We searched 12 crystals that contain aluminium for one with a formation energy of 0.2361 eV/atom (within 0.0400 eV/atom). Candidates were calculated one after another with PBE in VASP. The table below gives the known mean atomic mass of each candidate.

| candidate | structure | mean atomic mass (u) |
|---|---|---|
| Al5GaSb5As | Pmm2 | 74 |
| SrAlCdSi2 | P3m1 | 57 |
| YAlO3 | R3 | 33 |
| Al3FeCo4 | Im-3m | 47 |
| YAlIn2N4 | Pmm2 | 50 |
| AlGa5P6 | Cm | 47 |
| AlCu2Ag3 | P2/m | 80 |
| Al2Tl | CdI2 type | 86 |
| Al4As2PN | R3m | 38 |
| Al2GaBP4 | P3m1 | 32 |
| LaYAl4Rh6 | P6/mmm | 79 |
| Al5In2Sb2As5 | R3m | 70 |

Earlier results had shown that, for crystals that contain aluminium, the mean atomic mass and formation energy mostly rise together, a higher mean atomic mass going with a higher formation energy. This informed the choice.

For LaYAl4Rh6, the first candidate, the result was -0.8902 eV/atom. Too low. The next candidate, Al2Tl, had a higher mean atomic mass of 86 u and came out at 0.2623 eV/atom. The result was within the tolerance, and the search ended with this crystal.